## ZrS2 (CdI2 type): finding the share of Zr replaced by Pt that gives the wanted mean nearest-neighbour distance

At what share of Zr replaced by Pt does ZrS2 (CdI2 type) get a mean nearest-neighbour distance of 2.430 Å, within 0.009 Å? Calculations with sX-LDA in VASP 6.6.1 answer that. Runs were only possible at 0, 33.3, 66.7 and 100 %, so the answer is limited to those points.

At 66.7 %, the first calculation comes out at 2.390 Å. Since the value is too low and a single point gives no direction, I tried 100 % next, which gives 2.355 Å. From a linear estimate through the last two runs, the target should be near 29 %. The closest available setting, 33.3 %, gives 2.429 Å. That is within tolerance of the target, so the search stops here.